The share of Cd replaced by Mg at which ZnCd4Se2S3 (Imm2) reaches a given lattice parameter c

The target is a lattice parameter c of 4.079 Å for ZnCd4Se2S3 (Imm2), within 0.005 Å. The setting to vary is the share of Cd replaced by Mg. Each run uses PET-OMat-S in UPET. Runs are possible only at 0, 37.5, 50, 87.5 and 100 %.

We begin at 37.5 % and get 4.133 Å. The value is above the target. The direction is not yet known. A second run at 0 % gives 4.183 Å.

A linear estimate from the last two runs gives about 78 %. The closest setting we can use is 87.5 %. The result is 4.079 Å. The result is close enough to 4.079 Å. The search ends after three runs.